Screening crystals that contain sodium for a target Debye temperature

I want to find, among 10 crystals that contain sodium, one with a Debye temperature of 271.3 K, within 9.0 K. I compute the candidates one after another with SevenNet-l3i5 in SevenNet 0.13.0. Before starting, I collect the known volume per atom of each candidate from earlier calculations in a table.

| candidate | structure | volume per atom (Å³) |
|---|---|---|
| Na2ZnTe2 | P2_1/c | 30.66 |
| Na3CaLaSe4 | P-43m | 32.85 |
| Na2TeO4 | Fddd | 16.17 |
| NaSnS2 | Imma | 22.41 |
| NaInS2 | Pna2_1 | 27.71 |
| NaAuO | Cmme | 19.62 |
| Na2LiRh3O6 | C2/m | 10.86 |
| NaCuO2 | C2/m | 12.08 |
| NaSb3H2O9 | P-1 | 13.80 |
| NaInO | P4/mmm | 16.51 |

Among crystals that contain sodium, a larger volume per atom has mostly gone with a lower Debye temperature in earlier results. I let this guide my choice. The first candidate is NaAuO, which gives 120.3 K. Since the result falls short of the target, I choose Na2LiRh3O6, with a smaller volume per atom of 10.86 Å³. It yields 432.7 K. I estimate with a straight line through the last two results that the target lies at a volume per atom of about 15.39 Å³. The nearest remaining candidate, Na2TeO4 (16.17 Å³), gives 252.4 K. The value is below the target. I move to NaSb3H2O9, whose volume per atom is smaller (13.80 Å³), and obtain 271.4 K. This is the crystal sought. The search is complete.